### Finding a target maximum atomic spin moment for FeCo2Ni5 (Pm) by varying the share of Ni replaced by Pd

Here we search for the share of Ni replaced by Pd that gives FeCo2Ni5 (Pm) a maximum atomic spin moment of 3.00 μB, with a tolerance of 0.02 μB, by running vdW-DF-cx calculations in SIESTA 5.4.2. The structures used here were relaxed beforehand with PBEsol, another method. Runs are available at 0, 40, 60, 80 and 100 % and at no other settings.

Starting at 80 %, the calculation returns 2.97 μB. The value is below the target, but a single run does not show the direction. A second run at 40 % gives 2.82 μB. We moved away from the target, so the next run is on the other side, at 100 %. The result is 3.06 μB. No setting reaches the target within the tolerance. The target of 3.00 μB lies between the results for the neighbouring settings 80 % and 100 %, but neither result is close enough. The closest is 80 %, with 2.97 μB. A straight line between the two results reaches the target at about 87 %.